On the biaxial strain in the (001) plane required for a specified density in NbW2Mo (P2/m)

This section seeks the biaxial strain in the (001) plane for which NbW2Mo (P2/m) attains a density of 14.64 g/cm³, allowing a deviation of 0.03 g/cm³. The density is calculated with AM05 using VASP. Runs were possible at -1, 0, +1 and +2 % only, and the discussion below is confined to these settings.

The search begins at −1 %, where the result is 14.73 g/cm³. At 0 %, the calculation gives 14.57 g/cm³. This setting was selected because the preceding value was too high and because stretching a crystal usually lowers its density. No available setting reproduces the target of 14.64 g/cm³ within the tolerance. The target lies between the results for the neighbouring settings −1 % and 0 %, yet neither is sufficiently close. The nearer of the two is 0 %, with 14.57 g/cm³, and a linear interpolation between the two results reaches the target at approximately −0.4 %.